Sought: a crystal, out of 12 copper-doped crystals, whose substitution energy is within 0.200 eV of 1.193 eV. Method: PBEsol. Program: Quantum ESPRESSO. One candidate per run. The distance to the site's neighbours of each candidate, known from earlier calculations, is listed below.

```
candidate  crystal structure                                                              defect  mean distance to neighbours (Å)
FeCo               CsCl type                                          Cu-doped, cell of 32 atoms                           2.4455
Pt2Si                 I4/mmm                                          Cu-doped, cell of 24 atoms                           2.6658
LaInAu                 P-62m                                          Cu-doped, cell of 27 atoms                           2.9170
SrTiO3                I4/mcm                                          Cu-doped, cell of 40 atoms                           1.9443
Mg3ZnO4                Pm-3m                                          Cu-doped, cell of 32 atoms                           2.1217
AlAgS2                 I-42d                                          Cu-doped, cell of 32 atoms                           2.3334
ZnO              zinc blende                                          Cu-doped, cell of 32 atoms                           1.9804
CaCo2As2              I4/mmm                                          Cu-doped, cell of 25 atoms                           2.3720
MgZnCdO3                P3m1  Cu-doped, −1% biaxial strain in the (0001) plane, cell of 24 atoms                           2.1349
YZn                CsCl type                                          Cu-doped, cell of 32 atoms                           3.0062
Cd2HgSeS2               P3m1                                          Cu-doped, cell of 24 atoms                           2.3476
MnAu               CsCl type                                          Cu-doped, cell of 32 atoms                           2.7259
```

Trend for copper-doped crystals from earlier results: larger distance to the site's neighbours, mostly lower substitution energy. The search follows this trend. Run 1: Cu-doped Mg3ZnO4, substitution energy 2.083 eV. The value is above the target. The next candidate, Cu-doped MgZnCdO3, has a larger distance to the site's neighbours (2.1349 Å) and gives 4.884 eV. For Cu-doped MgZnCdO3 the value departs from the target despite its distance to the site's neighbours. Factors other than distance to the site's neighbours play a role, and the search goes on. Since the result exceeds the target, the search turns to Cu-doped Pt2Si, whose distance to the site's neighbours is larger, at 2.6658 Å. Its result is 1.196 eV. This meets the target within the tolerance, and the search among the crystals ends here.